At which strain along [010] under uniaxial stress does the maximum zone-centre phonon frequency without LO shift of RuAs2 (Pnnm) come to 312.20 cm⁻¹, within 0.70 cm⁻¹? We answer this with calculations using PBEsol in GPAW 26.7.0. Runs are possible only at -1.5, -0.75, 0, +0.75 and +1.5 %, and the search therefore stays within this set.

At 0 %, the first calculation yields 305.44 cm⁻¹. Too low. A single run gives no direction, so we add a run at -0.75 %, which yields 308.81 cm⁻¹.

A linear estimate from the last two runs places the target near -1.50 %. We run at -1.5 %, the closest setting available, and obtain 312.21 cm⁻¹. That meets the tolerance, so no further run is needed.